To identify which of 9 crystals of space group Cmmm had a density of states near the Fermi level of 0.144 states/eV per atom within 0.020 states/eV per atom, the candidates were calculated individually with BLYP in VASP.

The following table records the mean nearest-neighbour distance of the candidates, taken from calculations made earlier.

| candidate | mean nearest-neighbour distance (Å) |
|---|---|
| ZrNb3C4 | 2.2792 |
| HfWO4 | 2.0641 |
| Zr3TaC4 | 2.3248 |
| ZrHf3C4 | 2.3521 |
| HfTi2N | 2.1396 |
| ZrTa3C4 | 2.2727 |
| ZrTi3C4 | 2.2201 |
| Zr3VC4 | 2.2814 |
| HfW2N | 2.1890 |

In earlier results for crystals of space group Cmmm, crystals whose mean nearest-neighbour distance was larger mostly had a lower density of states near the Fermi level. Candidates were chosen with this in mind.

The first calculation, for ZrTa3C4, yielded 0.320 states/eV per atom. The value lay above the target, so the search moved to a larger mean nearest-neighbour distance. For ZrHf3C4, with 2.3521 Å, the calculation gave 0.139 states/eV per atom. This result identified the crystal that had been sought, after two runs.